Among 8 crystals of two elements, we look for one whose longitudinal speed of sound comes to 3.6 km/s, allowing 0.2 km/s either way. We calculate the longitudinal speed of sound with optB86b-vdW in VASP 6.6.1, one crystal at a time. To guide the search, we can use the mean atomic mass, which is known for all candidates. Here it is:

| candidate | mean atomic mass (u) |
|---|---|
| InAs (zinc blende) | 95 |
| CrN (I4/mmm) | 33 |
| PbS (rock salt) | 120 |
| YP (rock salt) | 60 |
| SnSb (rock salt) | 120 |
| TaC (zinc blende) | 96 |
| AlN (rock salt) | 20 |
| TaGe (rock salt) | 127 |

When we choose among the candidates, a pattern from earlier results helps. In crystals of two elements, those with a higher mean atomic mass mostly have a lower longitudinal speed of sound.

We start with InAs, whose longitudinal speed of sound comes out as 3.9 km/s. Since the value exceeds the target, the next candidate should have a higher mean atomic mass. The calculation for TaC, whose mean atomic mass is 96 u, gives 5.4 km/s. Against our expectation, TaC lands further from the target. This reminds us that the mean atomic mass is not the whole story. We carry on with the search. Since the value exceeds the target, the next candidate should have a higher mean atomic mass. The calculation for PbS, whose mean atomic mass is 120 u, gives 3.7 km/s. The result for PbS, 3.7 km/s, meets the target of 3.6 km/s. The search is finished after three runs.